This search looks for a crystal among 13 crystals that contain copper whose transverse speed of sound comes to 1.8 km/s, to within 0.1 km/s. Each is calculated in turn with r2SCAN in VASP.

Available beforehand: mean atomic mass for every candidate.

```
candidate,structure,mean atomic mass (u)
CuPbPF,P4/mmm,80.18
AlCuHg2Se4,I-4,100.95
Al2CuPSe2,I-4m2,51.07
NbCuO3,C2/m,40.89
AlGaCu2O4,P-3m1,35.97
CuPtSb,half-Heusler,126.80
AlCuSe2,I-42d,62.12
Al2Cu,I4/mcm,39.17
Cu5Ag3,I4/mmm,80.17
AlCu3,Cu3Au type,54.41
Al3Cu,C2/m,36.12
CuSnPF,P4/mmm,58.06
CuScO2,R-3m,35.12
```

Guide for the selection: in earlier results for crystals that contain copper, mean atomic masses and transverse speeds of sound mostly move in opposite directions.

The first crystal calculated is CuSnPF, with a transverse speed of sound of 2.7 km/s. The result is above target, so AlCuHg2Se4, with a higher mean atomic mass of 100.95 u, is next. It gives 1.8 km/s. Search closed. AlCuHg2Se4 reaches 1.8 km/s against a target of 1.8 km/s.